Finding the shear strain between [100] and [001] that gives MgZnO2 (P-4m2) a target minimum direct gap

We search for the shear strain between [100] and [001] that sets the minimum direct gap of MgZnO2 (P-4m2) to 3.911 eV within 0.003 eV. Each run uses G0W0@PBE in VASP. The crystal structures were relaxed beforehand with LDA. Calculations are available only at 0, +1.8, +3.6 and +5.4 %.

We start at 0 %. This gives 3.919 eV. A value that is too high results from the first, extreme setting. Only the settings on one side stay in play. +3.6 % follows and gives 3.868 eV. The values at 0 % and +3.6 % lie on either side of the target. A run at +1.8 % in between yields 3.905 eV. The closest result, 3.905 eV, comes from +1.8 %. It still lies outside the tolerance. The target of 3.911 eV lies between the results of the neighbouring settings 0 % and +1.8 %. A linear interpolation between them gives about +1.0 %. No setting therefore satisfies the target.